At what strain along [001] under uniaxial stress does ZrO2 (I4_1/amd) attain a volume per atom of 14.952 Å³, to within 0.007 Å³? Calculations with MACE-MPA-0 in MACE are used to answer this. Calculations are available only at the following settings: -2.25, -1.5, -0.75 and 0 %.

The search begins at -1.5 %, where the result is 14.904 Å³. So far the value is too low. It is known that stretching a crystal usually gives it more volume. The search therefore moves to -0.75 %, and the result is 14.950 Å³. This is within the tolerance around the target, and no further runs are needed. The search required two runs in total.